### Selecting from crystals of four elements by volume per atom

The aim was to find, among 10 crystals of four elements, a crystal with a volume per atom of 21.7 Å³ within 0.2 Å³. Calculations used GFN1-xTB in tblite, one candidate after another. The table gives the mean atomic mass, known beforehand for all candidates.

| candidate | mean atomic mass (u) |
|---|---|
| Al3GaAsP3 (R3m) | 40 |
| TaW2MoS8 (P3m1) | 75 |
| GaIn2AsP2 (I-4m2) | 73 |
| AlGa3As2P2 (R3m) | 56 |
| AlGa3SbAs3 (P3m1) | 73 |
| Al5GaAs3P3 (Pmm2) | 44 |
| Al2In4SbP5 (Cm) | 66 |
| GaIn3As3P (R3m) | 84 |
| In4SbAsP2 (C2) | 90 |
| Al3Ga3SbAs5 (Cm) | 66 |

The choice of candidates followed a trend from earlier results for crystals of four elements. In these, the mean atomic mass and the volume per atom mostly rise together.

1. For GaIn2AsP2, the first candidate, the volume per atom is 25.2 Å³.
2. To lower the result, we chose AlGa3As2P2, whose mean atomic mass is lower (56 u). This gives 22.7 Å³.
3. A straight line through the last two results puts the target at a mean atomic mass of about 49 u. Of the remaining candidates, Al5GaAs3P3 comes nearest (44 u). It gives 21.7 Å³.

The result is within the tolerance, so the search ends with this crystal after three runs.